# Mg3Cd2O5 (Immm): biaxial strain in the (001) plane required for a target mean nearest-neighbour distance

For Mg3Cd2O5 (Immm), the aim is a mean nearest-neighbour distance of 2.170 Å, within 0.002 Å, by adjusting the biaxial strain in the (001) plane. Each run is calculated with MACE-MPA-0+D3(BJ) in MACE. No settings other than 0, +1, +2 and +3 % were accessible to the calculations.

The search starts at 0 %, which gives 2.138 Å. It is known that stretching a crystal usually moves its atoms apart. As the current value is too low, the next run uses +1 % and gives 2.148 Å. A straight line through the last two runs reaches the target at about +3.2 %. The nearest available setting, +3 %, gives 2.169 Å. This falls within the tolerance, which concludes the search.